Finding the thickness of a film with (11-20) faces for a target ionisation energy in BN (wurtzite)

This search concerns BN (wurtzite) and its ionisation energy. The target is 6.58 eV, with a tolerance of 0.01 eV. The setting to vary is the thickness of a film with (11-20) faces, and the runs use PBE in Quantum ESPRESSO 7.5. The available settings are limited to 5.1, 7.7, 10.2 and 12.8 Å.

We begin with a run at 7.7 Å. This gives 6.64 eV. The result is above the target. A single run gives no direction. So a second run follows at 5.1 Å, and it gives 6.57 eV. The result lies within the tolerance. The search took two runs in total.